The question is at which pressure the lattice parameter c of Ta2O5 (C2/c) comes to 5.550 Å, within 0.005 Å. It was answered by calculations with PET-OMat-S using UPET. Only the values 0, 2, 4 and 6 GPa can be sampled in the calculations.

The calculation at 2 GPa, the first of the series, gave 5.564 Å.

The result up to this point was too high. This, together with the fact that pressure usually shortens the lattice parameters, led to 4 GPa being calculated next, and 5.538 Å was obtained.

The search ended without a suitable setting. The target of 5.550 Å lies between the results for the neighbouring settings 2 GPa and 4 GPa, but neither is within the tolerance. The closer of the two is 4 GPa, with 5.538 Å, and a straight line between the two results reaches the target at about 3.1 GPa.